Looking for a target mean nearest-neighbour distance among crystals of two elements

Here's the question. We have 11 crystals of two elements. Which one has a mean nearest-neighbour distance of 2.4050 Å, within 0.0300 Å? We calculate the mean nearest-neighbour distance with r2SCAN in GPAW 26.7.0, one candidate at a time. We don't have to calculate the mean atomic mass. It's already known for every candidate:

| candidate | mean atomic mass (u) |
|---|---|
| ZrNb2 (cubic Laves) | 92.35 |
| CuO (Cmce) | 39.77 |
| IrBi2 (P2_1/c) | 203.39 |
| Ni3Se2 (R32) | 66.80 |
| TaGe (NiAs type) | 126.79 |
| BaZn (CsCl type) | 101.36 |
| MnSi (CsCl type) | 41.51 |
| Pd2As (Cmc2_1) | 95.92 |
| YH2 (fluorite) | 30.31 |
| HfZn3 (Cu3Au type) | 93.66 |
| AlCu (P-1) | 45.26 |

In crystals of two elements, earlier results link the two. A higher mean atomic mass mostly means a larger mean nearest-neighbour distance. We let that steer the choice. Start with ZrNb2. It comes out at 2.9343 Å. Too high. So next we want a lower mean atomic mass. That's YH2, at 30.31 u. It gives 2.2495 Å. Linear estimate: a mean atomic mass of about 44.40 u. Closest remaining: AlCu, at 45.26 u. Value: 2.4517 Å. A linear estimate from the last two results says: mean atomic mass near 41.81 u. The nearest candidate left is MnSi, with 41.51 u. Result: 2.4019 Å. Good. This is the crystal we wanted.